The aim is to find, among 10 crystals of space group R3m, a crystal whose maximum zone-centre phonon frequency without LO shift is 261.2 cm⁻¹ to within 20.0 cm⁻¹. Candidates are calculated one after another using PBE+D3 in CP2K 2026.2. The table below lists the mean nearest-neighbour distance of each candidate, taken from previous calculations.

```
candidate  mean nearest-neighbour distance (Å)
In2SbAs                                   2.72
GaBAs2                                    2.19
GaInTeSe                                  2.65
In2AsP                                    2.60
GaInSe2                                   2.58
GaBSbAs                                   2.24
HgPbSe2                                   2.73
GaInS2                                    2.45
ZnGeN2                                    1.89
CdHgTeSe                                  2.72
```

Earlier results for crystals of space group R3m show that those with a larger mean nearest-neighbour distance mostly have a lower maximum zone-centre phonon frequency without LO shift. This relation guides the choice of the next candidate.

The search starts with HgPbSe2, and the result is 172.4 cm⁻¹.

The last value being too low, In2AsP follows, with a smaller mean nearest-neighbour distance of 2.60 Å. It returns 299.4 cm⁻¹.

A straight line through the last two results puts the target at a mean nearest-neighbour distance of about 2.64 Å. Of the remaining candidates, GaInTeSe comes closest (2.65 Å), and it gives 261.9 cm⁻¹.

Since the value is sufficiently close to the target of 261.2 cm⁻¹, this is the crystal that was being looked for. The search required three runs.